Adjusting the pressure to obtain the required lattice parameter c in PbAs2O6 (P-31m)

Using CP2K with PBE, a series of runs is made to locate the pressure at which the lattice parameter c of PbAs2O6 (P-31m) matches 5.5477 Å to within 0.0100 Å. The available runs are restricted to 0, 2.5, 5, 7.5 and 10 GPa.

Starting at 10 GPa yields 5.3155 Å. The value so far is too low. Since pressure usually shortens the lattice parameters, the next setting lies on the side this indicates, and 5 GPa gives 5.4371 Å. On a linear estimate from the two most recent runs, the target lies near 0.5 GPa. A run at 0 GPa, the nearest available setting, gives 5.5783 Å. The runs at 0 GPa and 5 GPa now bracket the target. A run at the intermediate setting 2.5 GPa gives 5.5062 Å. The search ends without a match. Settings 0 GPa and 2.5 GPa are neighbours, and their results bracket the target of 5.5477 Å, yet both fall outside the tolerance. Of the two, 0 GPa comes closest, with 5.5783 Å, and linear interpolation puts the target at roughly 1.1 GPa.